The question is: what strain along [110] under uniaxial stress brings the volume per atom of CdS (zinc blende) to 24.72 Å³, to within 0.01 Å³? The calculations use PBEsol in the unnamed code. The available settings are 0, +1, +2 and +3 %. Values between them cannot be run.

Run 1 is at 0 % and gives 24.70 Å³.

At this point the result is too low. It is known that stretching a crystal usually gives it more volume. Applying this, the next setting is +1 %, and the run gives 24.76 Å³. Settings 0 % and +1 % bracket the target of 24.72 Å³, yet both results lie outside the tolerance, and no setting exists between them. The best available result is therefore 24.70 Å³, obtained with 0 %. Drawing a straight line between the two results gives about +0.3 % as the point where the target would be reached.